Finding the pressure that brings SrTi2PbO6 (Pmm2) to a chosen mean nearest-neighbour distance

To find where the mean nearest-neighbour distance of SrTi2PbO6 (Pmm2) comes to 2.049 Å, within 0.002 Å, we vary the pressure and calculate each setting with PBE in VASP 6.6.1. We can compute the crystal only at 0, 4, 8, 12 and 16 GPa.

The first run, at 0 GPa, gives 1.997 Å. No setting lies past the first one, and that first run gives a value that is too low. The search therefore turns to the remaining side and tries 4 GPa, which produces 2.037 Å. The change moved the result toward the target but not all the way. A run at 8 GPa gives 2.045 Å. The last step went the right way but not far enough, so we move on to 12 GPa. It gives 2.050 Å. That is within the tolerance, so the search stops here.